Target: mean nearest-neighbour distance of 2.325 Å ± 0.030 Å among 13 crystals that contain silicon. Candidates are calculated one by one with PET-OMat-S+D3(BJ) in UPET 0.3.1. The table lists the mean atomic mass, known beforehand, for each candidate.

```
candidate             mean atomic mass (u)
VCoSi (half-Heusler)                 45.99
CrSi2 (P6_222)                       36.06
Zr3Si3N8 (R-3m)                      33.57
CdSiN2 (R3m)                         42.13
SiO2 (I-4m2)                         20.03
WMoSi4 (P2)                          65.36
TiSiC2 (P-4m2)                       24.99
Co4Si3Ge (R3)                        49.08
Si2GeO6 (C222)                       24.98
SiO2 (fluorite)                      20.03
TiSiO4 (Cmmm)                        23.32
Si3N4 (Fd-3m)                        20.04
Si3Ge3N8 (C2)                        29.59
```

In earlier results for crystals that contain silicon, mean atomic mass and mean nearest-neighbour distance mostly rise together: a higher mean atomic mass goes with a larger mean nearest-neighbour distance. The next candidate is chosen on that basis. CdSiN2 is calculated first and gives 1.837 Å. Too low, so a crystal with a higher mean atomic mass is next: WMoSi4 (mean atomic mass 65.36 u). It gives 2.538 Å. To bring the value down, Co4Si3Ge is chosen for its lower mean atomic mass (49.08 u). Result: 2.307 Å. This crystal is the one that was looked for, and the search ends.